# Choosing the strain along [0001] under uniaxial stress that gives LiInTl2Cl6 (P-3m1) a wanted density

This search concerns LiInTl2Cl6 (P-3m1) and its density. The target is 4.31 g/cm³, with a tolerance of 0.01 g/cm³. The setting to vary is the strain along [0001] under uniaxial stress, and the runs use PET-OMat-S in UPET. The available settings are limited to -2, -1, 0, +1 and +2 %.

A first calculation at 0 % yields 4.27 g/cm³.

The last value was too low. It is known that stretching a crystal usually lowers its density. We therefore try -1 %. With this setting the result is 4.31 g/cm³.

This value is close enough to 4.31 g/cm³. The search ends after two runs.